The aim is to find the strain along [110] under uniaxial stress at which Ca3Ga2Cl2O5 (I4/mmm) has a transverse strain of 0.697 % (tolerance 0.060 %). Calculations were run with PBE+D3(BJ) in VASP 6.6.1. The available settings are limited to -2, -1, +1 and +2 %.

Starting at +2 %, the value obtained is -0.571 %.
The value so far is too low. Since a crystal that is stretched in one direction usually shrinks across it, the next run used -1 %, which gave 0.315 %.
Drawing a straight line through the last two results puts the target near -2.3 %. At -2 %, the nearest setting available, the value is 0.656 %.
As this is close enough to the target of 0.697 %, no further runs were needed.

The following table sets out each of these runs in turn, from first to last.

| strain (%) | transverse strain (%) |
|---|---|
| 2 | -0.571 |
| -1 | 0.315 |
| -2 | 0.656 |